### A search of crystals that contain nitrogen for a chosen Debye temperature

This entry searches 11 crystals that contain nitrogen for one whose Debye temperature is 704.4 K to within 10.0 K. Candidates are calculated one after another with SevenNet-l3i5, using SevenNet. The mean atomic mass of every candidate is already known and is listed below.

```
candidate          mean atomic mass (u)
HfCrN2 (P4/mmm)                      65
Hf2CrN3 (P-3m1)                      75
AlGaIn6N8 (Cm)                       56
Al6AsN5 (P31m)                       26
Hf2GeN4 (P2_1/m)                     69
Zr3CN2 (C2/m)                        52
YSc2N3 (P2_1/m)                      37
Si3Ge3N8 (C2)                        30
ZrHfTaN3 (P3m1)                      82
ScN (zinc blende)                    29
Mn2CrGaN (P4/mmm)                    49
```

The choice is guided by earlier results for crystals that contain nitrogen, in which the Debye temperature mostly falls as the mean atomic mass rises.

First to be calculated is Zr3CN2, which comes out at 608.8 K.

The value is too low, which points to a lower mean atomic mass. The next choice, Si3Ge3N8 at 30 u, yields 764.1 K.

By a linear estimate from the last two results, the target corresponds to a mean atomic mass near 38 u. The closest remaining candidate is YSc2N3 (37 u), which yields 707.5 K.

The value is close enough to the target of 704.4 K, so the search ends with this crystal.